### Picking one crystal from crystals of space group R-3m that contain copper by its degree of spin polarisation near the Fermi level

Using PBEsol in VASP 6.6.1, candidates from 12 crystals of space group R-3m that contain copper are calculated in turn to find a degree of spin polarisation near the Fermi level of 67 %, within 3 %. The candidates, with volume per atom as known from earlier calculations:

```
candidate   volume per atom (Å³)
CrFeCu4Ge2                12.673
CoCu                      10.860
Cu5Ru                     12.737
K4CuAs2                   34.635
TlCuF4                    12.924
CoCu4Pt                   14.363
Ga2CuPt4Re                14.456
NiCu3                     11.043
CoCu2Ag                   12.596
Co5Cu3                    10.739
MgCuO2                     9.338
Co3Cu4                    10.929
```

Guide for the choice: in earlier results for crystals of space group R-3m that contain copper, volume per atom and degree of spin polarisation near the Fermi level mostly move in opposite directions, a larger volume per atom with a lower degree of spin polarisation near the Fermi level. A first calculation for CrFeCu4Ge2 gives 31 %. To raise the result, the next crystal has a smaller volume per atom: Co5Cu3, at 10.739 Å³. Its calculation gives 73 %. A straight line through the last two results puts the target at a volume per atom of about 11.015 Å³. Of those left, NiCu3 comes nearest (11.043 Å³) and gives 8 %. That is below the target, so the next candidate should have a smaller volume per atom: CoCu, whose volume per atom is 10.860 Å³. It gives 65 %. Close enough to 67 %, so this crystal is the one looked for.